## Matching a required mean nearest-neighbour distance within crystals that contain silicon

The mean nearest-neighbour distance is to be calculated, candidate by candidate, for 13 crystals that contain silicon until one matches 2.2835 Å within 0.0300 Å. All runs use SCAN in VASP.

The table lists each candidate with its known mean atomic mass.

| candidate | structure | mean atomic mass (u) |
|---|---|---|
| SiPbBi2 | R3m | 163.31 |
| Nb2NiSi2 | Immm | 60.14 |
| ZrTaSi2 | R-3m | 82.09 |
| V2NiPtSi2 | R3m | 68.64 |
| TiSi | P4/nmm | 37.98 |
| Si3Ge2Sn3 | Cm | 73.21 |
| Si5C3 | P-43m | 22.06 |
| KScSiO4 | P6_3 | 25.16 |
| SiTeH2 | P4/mmm | 39.43 |
| CoSi | P2_13 | 43.51 |
| Si3GeSnPb3 | Cm | 112.15 |
| TiMoSi2 | Pmmm | 50.00 |
| Ni3PdSi3Ge | Pm | 54.92 |

Prior data on crystals that contain silicon link a higher mean atomic mass with a larger mean nearest-neighbour distance in most cases. This relation directs the search.

The search begins with SiPbBi2. Its calculated mean nearest-neighbour distance is 2.8474 Å. To lower the result, the search moves to a lower mean atomic mass with ZrTaSi2 (82.09 u), which gives 2.5928 Å. Too high: the next candidate needs a lower mean atomic mass. CoSi, at 43.51 u, yields 2.2973 Å. After three runs, this crystal is identified as the one sought.